### Finding the pressure that gives InI (Cmcm) a chosen effective hole mass

Target: an effective hole mass of 0.147 mₑ for InI (Cmcm), within 0.005 mₑ, reached by adjusting the pressure. Method: PBEsol, in Quantum ESPRESSO. The possible settings for a run are limited to 0, 1, 2, 3 and 4 GPa, so the answer has to be found among these values.

We begin at 4 GPa, which yields 0.098 mₑ. At the outer end of the range, the first run fell short of the target. This leaves one direction open, and the protocol continues with 3 GPa. The value obtained there is 0.114 mₑ. Assuming a straight-line dependence through the last two runs, the target would be met at about 0.9 GPa. At 1 GPa, the nearest available setting, the result is 0.157 mₑ. The runs at 1 GPa and 3 GPa fall on either side of the target, so we try 2 GPa between them and obtain 0.133 mₑ. Settings 1 GPa and 2 GPa are adjacent, and their results enclose the target of 0.147 mₑ. Both miss it by more than the tolerance. The best available choice is 1 GPa, which gives 0.157 mₑ. A straight line between the two points crosses the target near 1.4 GPa.